## Which pressure gives B6P (R-3m) the wanted maximum zone-centre phonon frequency without LO shift

The question here is which pressure brings the maximum zone-centre phonon frequency without LO shift of B6P (R-3m) to 1083.3 cm⁻¹, within 2.0 cm⁻¹. I ran r2SCAN in VASP to find it. The available runs cover 0, 1.5, 3 and 6 GPa and nothing in between.

Starting at 1.5 GPa, I obtain 1073.6 cm⁻¹. The result lies below the target. I do not yet know which way to go, so I try 0 GPa, which gives 1064.3 cm⁻¹.

From a straight line through the last two runs I expect the target near 3.1 GPa, so I go to 3 GPa, the closest available. The result is 1082.7 cm⁻¹. That is close enough, so no further runs were needed.